We have 8 crystals of space group F-43m that contain selenium and want the one whose band gap is 1.467 eV, give or take 0.100 eV. Each candidate is calculated separately with HSE06@PBE in GPAW. Before these calculations, the structures had been relaxed with a different method, PBEsol. For each candidate the mean atomic mass is already available:

| candidate | mean atomic mass (u) |
|---|---|
| Zn2SeS | 60 |
| CaSeO4 | 31 |
| BaSeO4 | 47 |
| MgZnAl4Se8 | 59 |
| SrSeO4 | 38 |
| Cd8Te6SeS | 111 |
| LiLu4AlSe8 | 98 |
| Zn8SeS6O | 51 |

Among crystals of space group F-43m that contain selenium, a higher mean atomic mass has mostly gone together with a smaller band gap in earlier results, and we can use that to pick candidates.

Starting with Cd8Te6SeS, the result is 1.306 eV. The result is below the target, so I moved to a crystal with a lower mean atomic mass, namely LiLu4AlSe8 (98 u). That gives 1.468 eV. So this crystal is the one, found after two runs.